The aim here is to find the strain along [001] under uniaxial stress for which SiGe3O8 (C2/m) has a volume per atom of 9.083 Å³, to within 0.007 Å³. Calculations were carried out with LAMMPS at the rigid-ion Morse level. Runs are available at -2.4, -1.6, -0.8 and 0 % and at no other settings.

The first run, at -1.6 %, gives 9.071 Å³. The value obtained so far is too low. Since stretching a crystal usually gives it more volume, the next run was made at 0 %, which gives 9.139 Å³. Since the target is bracketed by the runs at -1.6 % and 0 %, the next calculation was made at -0.8 %, within this interval, and yields 9.104 Å³. The search ends without a setting inside the tolerance. The results for -1.6 % and -0.8 %, which are neighbours in the list of available settings, bracket the target of 9.083 Å³. The nearer result is that for -1.6 %, namely 9.071 Å³, and a straight line between the two would meet the target at about -1.31 %.

For completeness, the calculations are collected in the following table in chronological order.

\begin{tabular}{lr}
\hline
strain (\%) & volume per atom (Å³) \\
\hline
-1.6 & 9.071 \\
0 & 9.139 \\
-0.8 & 9.104 \\
\hline
\end{tabular}